Screening of films with (010) faces by ionisation energy

The aim was to find which of 12 films with (010) faces had an ionisation energy of 6.526 eV, within 0.090 eV. The ionisation energy was calculated with HSE06 in the unnamed code for one candidate at a time. The calculations used structures that had previously been relaxed with PBEsol. The table below gives the band gap of every candidate, as known from previous calculations.

```
candidate        crystal structure                     film  band gap (eV)
ScGe2SbTe5(010)                 Cm                   11.9 Å            1.2
Hg3SeS2(010)                    Cm                   19.0 Å            0.8
Sc3GaIn2N6(010)               C2/m                   14.4 Å            1.7
ZnCd3Ge4N8(010)                  –  14 Å, Zn at the surface            2.2
Cd3HgGe4N8(010)                  –  14 Å, Hg at the surface            2.1
Cd4Se3S(010)                    Cm                   10.6 Å            2.4
TiSiN2O(010)                    Cc                   11.6 Å            3.1
Sc2GaInN4(010)              P2_1/m                    7.9 Å            1.6
TiO2(010)                     Pnma                    7.5 Å            5.0
CdGeN2(010)                      –  14 Å, Cd at the surface            2.2
MgZnO2(010)                   C2/m                    6.0 Å            2.6
Nb2Te3(010)                   C2/m                    3.6 Å            0.6
```

Among films with (010) faces, a larger band gap had been found mostly to go with a higher ionisation energy in earlier results. The search made use of this trend. The first candidate was Nb2Te3(010), whose ionisation energy came out as 5.046 eV. The value lay below the target, so the search moved to a larger band gap. For Cd3HgGe4N8(010), with 2.1 eV, the calculation gave 6.486 eV. This crystal satisfied the requirement of 6.526 eV, and the search closed after two runs.